Here the question is which crystal among 12 films that contain magnesium reaches a surface energy of 0.771 J/m², within 0.030 J/m². We calculate the surface energy candidate by candidate with MACE-MPA-0 in MACE.

Earlier calculations already give the mean nearest-neighbour distance for each candidate, as listed in the following table.

```
candidate         crystal structure    film  mean nearest-neighbour distance (Å)
MgO(001)                  rock salt   6.4 Å                               2.1173
BaMgGe(100)                  P4/nmm   6.9 Å                               3.0012
MgZn2HgO4(11-20)               P3m1   8.4 Å                               1.9845
Mg2Hg(100)                     Pnma  12.2 Å                               2.9278
Mg5ZnO6(100)                   C2/m  12.7 Å                               2.1229
MgNiO2(11-20)                  R-3m   7.5 Å                               2.0533
MgZnO2(010)                  Pmc2_1   5.7 Å                               1.9014
MgReN2(11-20)              P6_3/mmc   7.2 Å                               2.0515
Mg3Zn2O5(010)                  Immm   4.2 Å                               2.1300
MgHg4S5(100)                  I-4m2   8.3 Å                               2.4996
MgZn2CdO4(010)                   Cm   6.8 Å                               1.9682
MgAu(110)                 CsCl type   4.6 Å                               2.8468
```

For films that contain magnesium, earlier results suggest that a larger mean nearest-neighbour distance mostly goes with a lower surface energy. This trend helps us decide which candidate to try next.

1. We start with MgNiO2(11-20), whose surface energy comes out as 1.949 J/m².
2. Since we are above the target, the next candidate should have a larger mean nearest-neighbour distance. We choose BaMgGe(100), whose mean nearest-neighbour distance is 3.0012 Å, and get 0.691 J/m².
3. A straight line through the last two results puts the target at a mean nearest-neighbour distance of about 2.9409 Å. Of the candidates left, Mg2Hg(100) is closest, at 2.9278 Å. It gives 0.598 J/m².
4. The result for Mg2Hg(100) moved away from the target, against the rule of thumb, so the mean nearest-neighbour distance is not all that counts. We continue the search. Because the value is below the target, we look for a smaller mean nearest-neighbour distance and take MgHg4S5(100) (2.4996 Å). Its result is 0.208 J/m².
5. Contrary to the rule of thumb, MgHg4S5(100) takes us further from the target. Clearly the mean nearest-neighbour distance does not decide everything, and the search goes on. Since we are below the target, the next candidate should have a smaller mean nearest-neighbour distance. We choose Mg5ZnO6(100), whose mean nearest-neighbour distance is 2.1229 Å, and get 0.707 J/m².
6. The result lies below the target. Following the rule of thumb, we pick a crystal whose mean nearest-neighbour distance is smaller, namely MgO(001) (2.1173 Å), and obtain 0.790 J/m².

That makes this crystal the one sought, and no further candidates need to be checked.